### Reaching a target band gap in ScInSi2O7 (C2) by varying the biaxial strain in the (001) plane

At which biaxial strain in the (001) plane does the band gap of ScInSi2O7 (C2) come to 3.511 eV, within 0.020 eV? This is determined here by calculations with PBEsol, carried out in VASP. Only the settings -2, -1, 0, +1 and +2 % were available for the runs.

A first calculation at +2 % returns 3.423 eV. The opening run sat at one end of the available settings, and the value it produced was too low. The remaining candidates all lie on one side, so 0 % comes next. Its result is 3.587 eV.

A linear estimate from the last two results places the target near +0.9 %, so the next run is at +1 %, the closest available setting. It yields 3.507 eV. Since this falls within the tolerance, the search is finished.